Calculations with PBEsol in VASP serve to determine the biaxial strain in the (001) plane at which WMoO6 (P4cc) reaches a band gap of 0.94 eV, within 0.01 eV. Calculations can be carried out only at the following settings: -2.4, -1.6, -0.8 and 0 %.

A first run at 0 % yields 0.80 eV. Because the opening run used the extreme setting and fell short of the target, the remaining options all lie on one side of it. Next in line is −1.6 %, with a result of 0.94 eV. This is within the tolerance of the target, and the search ends.